# Target maximum zone-centre phonon frequency without LO shift of TiNbC2 (P4/mmm) by varying the pressure

At which pressure does the maximum zone-centre phonon frequency without LO shift of TiNbC2 (P4/mmm) reach 600.04 cm⁻¹, within 0.70 cm⁻¹? Calculations with PBE in GPAW 26.7.0 answer this. The calculations are limited to 0, 1.5, 3 and 4.5 GPa.

The first run, at 4.5 GPa, gives 609.83 cm⁻¹.

With the first run at an extreme setting and its value too high, the search can only continue to one side. 1.5 GPa gives 600.17 cm⁻¹.

That is within tolerance, so no further run is needed. The search took two runs.